Calculations with MACE-MPA-0+D3(BJ) in MACE are made for one candidate at a time, to find which of 9 films that contain zinc has a surface energy of 0.92 J/m² within 0.04 J/m². The candidates are listed below together with their mean nearest-neighbour distance, taken from earlier calculations.

| candidate | crystal structure | film | mean nearest-neighbour distance (Å) |
|---|---|---|---|
| ZnSe(110) | zinc blende | 4.0 Å | 2.3935 |
| MgZn3O4(010) | Amm2 | 4.0 Å | 1.9566 |
| MgZnSe2(11-20) | P3m1 | 4.1 Å | 2.4224 |
| Mg2ZnCdO4(11-20) | P3m1 | 5.0 Å | 1.9617 |
| ZnCdO2(11-20) | R3m | 6.9 Å | 1.9886 |
| ZnSiN2(11-20) | P3m1 | 9.2 Å | 1.7693 |
| ZnSnO3(001) | C2/m | 6.0 Å | 1.9603 |
| ZnCdTe2(010) | Cm | 8.8 Å | 2.6714 |
| Zn2CdSe3(10-10) | P6_3mc | 3.5 Å | 2.4351 |

Earlier results for films that contain zinc show that a larger mean nearest-neighbour distance mostly goes with a lower surface energy. This is used to guide the choice.

1. ZnSiN2(11-20) is calculated first and yields 1.39 J/m².
2. As the value is too high, Mg2ZnCdO4(11-20) is calculated next, its mean nearest-neighbour distance being larger at 1.9617 Å. The result is 1.31 J/m².
3. The result exceeds the target, and a candidate with a larger mean nearest-neighbour distance is therefore chosen, namely ZnSe(110) (2.3935 Å). It yields 0.47 J/m².
4. Too low a value is obtained, so the search moves to a smaller mean nearest-neighbour distance. For ZnCdO2(11-20), with 1.9886 Å, the result is 0.91 J/m².

The target value of 0.92 J/m² is reached with this crystal, after four runs in total.